Control of electron affinity in MgCd2Te2Se (Cm) by thickness of a film with (010) faces

At which thickness of a film with (010) faces does the electron affinity of MgCd2Te2Se (Cm) reach 3.99 eV, within 0.03 eV? This is answered by calculations with PBEsol in GPAW. The crystal structures were relaxed beforehand with r2SCAN. Calculations are available only at the following settings: 4.5, 6.7, 9 and 11.2 Å.

The search starts at 6.7 Å. The result there is 3.76 eV. The value is below the target. Since a single point gives no direction, a second run follows at 4.5 Å. It gives 3.31 eV. The step was in the wrong direction. We go to the other side, to 9 Å, and obtain 3.91 eV. The change was in the right direction but too small. Going on to 11.2 Å gives 3.99 eV. This meets the target of 3.99 eV within the tolerance. The search is complete.

The table that follows summarizes every run above, ordered as performed.

| thickness (Å) | electron affinity (eV) |
|---|---|
| 6.7 | 3.76 |
| 4.5 | 3.31 |
| 9 | 3.91 |
| 11.2 | 3.99 |